Runs with RPBE in GPAW are made on 13 crystals of three elements, one candidate at a time, to find one with a formation energy of −0.81 eV/atom to within 0.03 eV/atom. The mean atomic mass is available for all the candidates, as follows.

| candidate | structure | mean atomic mass (u) |
|---|---|---|
| GaAlN2 | Pmn2_1 | 31.2 |
| YInN2 | R-3m | 57.9 |
| NiPtSi2 | P4mm | 77.5 |
| AgPd2Sn | F-43m | 109.9 |
| Al2NiRh | P4/mmm | 53.9 |
| PdRuGe2 | Pmn2_1 | 88.2 |
| TaNbC2 | P4/mmm | 74.5 |
| Ni2AgSn | F-43m | 86.0 |
| Ge4TeS3 | Pm-3m | 64.3 |
| TiVC2 | P4/mmm | 30.7 |
| NbNiPt | Imm2 | 115.6 |
| Al2PN | P3m1 | 24.7 |
| AlIn3O6 | R3 | 46.7 |

The choice is steered by earlier results for crystals of three elements, in which mean atomic mass and formation energy mostly rise together, a higher mean atomic mass going with a higher formation energy.

1. First up is NbNiPt, which gives −0.50 eV/atom.
2. That is too high, so a crystal with a lower mean atomic mass is next: PdRuGe2, whose mean atomic mass is 88.2 u. It gives −0.35 eV/atom.
3. The result for PdRuGe2 moved away from the target, against the rule of thumb, so mean atomic mass is not all that counts. The search goes on. Since that is too high, YInN2 is run next for its lower mean atomic mass (57.9 u). It gives −0.55 eV/atom.
4. Too high. Moving to a lower mean atomic mass, we try AlIn3O6 (46.7 u), which gives −1.68 eV/atom.
5. On a straight line through the last two results, the target would lie at a mean atomic mass of roughly 55.3 u. Among the remaining candidates Al2NiRh comes closest, with 53.9 u. It gives −0.82 eV/atom.

This is the crystal we were looking for, so the search stops here.